HfS2 (CdI2 type): setting the band gap by number of layers

Calculations with HSE06@PBE, run in GPAW, are used to find the number of layers at which HfS2 (CdI2 type) has a band gap of 1.88 eV to within 0.01 eV. Structures come from an earlier relaxation with PBE+D3(BJ). Runs can be performed only at 1, 2, 3 and 5 layers.

The search starts at 2 layers, which gives 2.04 eV.

The value is too high. With only one run the direction is unknown, so a second run follows at 1 layer, giving 2.13 eV.

The last step went the wrong way, so the next run is at 3 layers, on the other side. It gives 2.00 eV.

Moving on in the same direction to 5 layers gives 1.88 eV.

That meets the target of 1.88 eV within the tolerance, and the search stops after four runs.

For reference, the runs are tabulated here in the sequence in which they were made.

```
layers  band gap (eV)
2                2.04
1                2.13
3                2.00
5                1.88
```